# Finding the pressure at which AlH3 (R-3c) reaches a target transverse speed of sound

The question is at which pressure the transverse speed of sound of AlH3 (R-3c) reaches 5.635 km/s, within 0.020 km/s. We answer it with PBEsol calculations in VASP 6.6.1. The settings we can actually compute are 0, 1.5, 3, 4.5 and 6 GPa, and no others.

We start at 3 GPa and get 5.708 km/s. Too high, and with a single point the direction is unclear. A second run at 1.5 GPa gives 5.629 km/s. This is close enough to 5.635 km/s, within the tolerance. The search ends after two runs. Between the runs, a setting of about 1.61 GPa would hit 5.635 km/s exactly.